At what pressure does Ge2Pb5C3 (P3m1) reach a density of 8.616 g/cm³, within 0.020 g/cm³? I worked it out with r2SCAN calculations in GPAW. I can only run the calculations at 0, 0.5, 1 and 1.5 GPa, so the answer has to come from one of those settings.

First I tried 0 GPa. That gives 8.496 g/cm³. At this point the value is too low. Since pressure raises the density, I moved to 1 GPa, which gave 8.737 g/cm³.

A linear estimate from the last two runs gives roughly 0.50 GPa, so the next run was at 0.5 GPa, the closest I can do, with 8.625 g/cm³. That falls inside the tolerance, and the search took three runs in total.